**Maximum zone-centre phonon frequency without LO shift of HfCoSi (half-Heusler) versus pressure: search for a target value**

Runs with PBEsol in Quantum ESPRESSO 7.5 determine at which pressure the maximum zone-centre phonon frequency without LO shift of HfCoSi (half-Heusler) comes to 291.84 cm⁻¹, within 2.00 cm⁻¹. The available settings are limited to 0, 3, 6 and 12 GPa.

We start at 0 GPa and obtain 271.34 cm⁻¹. With the value of the first run too low at the extreme setting, the search can proceed in one direction only. It continues with 6 GPa, giving 291.94 cm⁻¹. This satisfies the target within tolerance, and the search ends. Interpolation between the runs places exactly 291.84 cm⁻¹ at about 5.97 GPa.